The in-plane stress of Nb3Mo3C4 (P4mm) as a function of biaxial strain in the (001) plane

At which biaxial strain in the (001) plane does the in-plane stress of Nb3Mo3C4 (P4mm) reach -5.3 GPa, within 1.0 GPa? This is answered by calculations with PBEsol in VASP 6.6.1. Calculations are available only at the following settings: -1.6, -0.8, +0.8 and +1.6 %.

A first calculation at +0.8 % gives 4.8 GPa. So far the value is too high. It is known that more stretching needs more tensile stress. The search therefore moves to -1.6 %, with the result -10.9 GPa. The last two results, joined by a straight line, meet the target at about -0.74 %. At -0.8 %, the available setting closest to this, the result is -5.3 GPa. This agrees with the target of -5.3 GPa to within the tolerance, which ends the search after three runs.